The aim is to find the share of W replaced by Mo that brings the volume per atom of WO3 (ReO3 type) to 14.113 Å³, within 0.005 Å³. This is done by a sequence of calculations with PBE in SIESTA. The settings open to calculation are restricted to 0, 33.3, 66.7 and 100 %.

The starting point is 33.3 %, for which 14.080 Å³ is found.

This falls short of the target, but one run alone does not reveal how the value responds to the setting. A second run at 0 % gives 14.110 Å³. This value lies within the tolerance of the target, so the search is concluded after two runs.